Solution: a crystal among crystals of space group F-43m with a set band gap

Among 11 crystals of space group F-43m, we look for one with a band gap within 0.20 eV of 1.85 eV. Calculations with r2SCAN in VASP 6.6.1 are run for one candidate at a time. The structures used here come from an earlier relaxation with PBEsol.

Each candidate's mean atomic mass is already available, as the table shows.

```
candidate	mean atomic mass (u)
HfGeO4	53
BaSrZrSnO6	53
CaLiIn2	69
TiNi4GeO8	35
MgZnGa4O8	35
MgAgAuSn	112
LaScIr4	159
ZnIn4CdO8	55
MnFeCoGe	61
ZnCdRh4O8	51
HfCoNiRu	99
```

In crystals of space group F-43m, as earlier results show, the band gap is mostly smaller where the mean atomic mass is higher. This points to which candidate to take.

First, BaSrZrSnO6 is calculated. The result is 5.07 eV.

This is too high, so the next candidate should have a higher mean atomic mass: MgAgAuSn, with 112 u. It gives 0.00 eV.

A linear estimate based on the last two results points to a mean atomic mass of about 90 u. We take HfCoNiRu, whose mean atomic mass of 99 u is closest among those left, and get 0.00 eV.

Since the value is too low, we choose MnFeCoGe, whose mean atomic mass is lower, at 61 u. Its result is 0.00 eV.

The value falls short of the target, which points to a crystal with a lower mean atomic mass. ZnIn4CdO8 has 55 u, and its calculation gives 1.73 eV.

ZnIn4CdO8 meets the target with 1.73 eV, after five runs.